The goal is to find the pressure that brings the lattice parameter b of Zr2HfTiO8 (Pmm2) to 6.945 Å, with a tolerance of 0.004 Å. Each run is an LDA calculation in GPAW. You can only run the calculation at the following settings: 0, 2.5, 5 and 10 GPa.

At 10 GPa, the first calculation gives 6.906 Å. The current value is too low. We know that pressure usually shortens the lattice parameters. That points to 5 GPa as the next setting, and it gives 6.947 Å. That is close enough to the target of 6.945 Å, and we stop after two runs.